## Pressure required for a target band gap of InAgMo2O8 (I-4)

Calculations with PBEsol in GPAW determine the pressure at which the band gap of InAgMo2O8 (I-4) comes to 0.77 eV, within 0.01 eV. All calculations use structures relaxed earlier with PBE. Settings other than 0, 5, 10, 15 and 20 GPa are not available.

The first run, at 0 GPa, gives 0.80 eV. Since the first run, at an extreme setting, came out too high, only the settings on one side remain. Setting 10 GPa follows and gives 0.72 eV.

A linear estimate from the last two runs puts the target near 3.8 GPa. The closest setting available is 5 GPa, which gives 0.77 eV. The target 0.77 eV is met within the tolerance, which ends the search after three runs.

The table lists every run above in the order in which it was made.

```
pressure (GPa)  band gap (eV)
0                        0.80
10                       0.72
5                        0.77
```